ZrHfGe2O8 (I-4): setting minimum direct gap by biaxial strain in the (100) plane

ZrHfGe2O8 (I-4): the biaxial strain in the (100) plane that gives a minimum direct gap of 3.911 eV within 0.010 eV is sought. Each run uses PBE in VASP. The grid of settings is fixed at 0, +1, +2 and +3 %, so every run has to use one of these.

The starting run, at 0 %, yields 4.026 eV. Starting at an end of the range gave a value that was too high. That leaves settings on one side only. The next run uses +1 % and gives 3.997 eV. Right direction, not far enough. Next run at +3 %: 3.771 eV. Drawing a line through the last two results gives about +1.8 %. At +2 % the result is 3.909 eV. Close enough to the target of 3.911 eV. Search finished.